Locating a target maximum zone-centre phonon frequency without LO shift among crystals of space group P-3m1

The search covers 12 crystals of space group P-3m1, with a maximum zone-centre phonon frequency without LO shift of 168.71 cm⁻¹, within 20.00 cm⁻¹, as the aim. One candidate at a time is calculated with PBEsol in the unnamed code. Earlier calculations give the bulk modulus of each candidate, as listed in the table below.

```
candidate  bulk modulus (GPa)
AlGa2InO6               198.1
Co2RuSi6                190.5
In2CuAu                  87.9
AgAuSn2                  79.8
HfV2C3                  292.9
HfMo2C3                 321.0
AgPtBi2                  87.3
Nb4Ru2CN                261.8
In2Au2Sn                 70.1
VMo3N4                  373.9
HfW2C3                  341.5
TiAl2Ru3                225.8
```

For crystals of space group P-3m1, earlier results show that a higher bulk modulus mostly goes with a higher maximum zone-centre phonon frequency without LO shift, and this guides the choice.

Starting with TiAl2Ru3, the result is 350.35 cm⁻¹. Too high. Moving to a lower bulk modulus, the next candidate is Co2RuSi6 (190.5 GPa), which gives 387.02 cm⁻¹. For Co2RuSi6, the result departs from the target despite the rule of thumb. The bulk modulus is evidently not the only factor, and the search proceeds. Since the result is too high, AgPtBi2 is taken next, with its lower bulk modulus of 87.3 GPa. It gives 164.31 cm⁻¹. This crystal is therefore the one sought, found after three runs.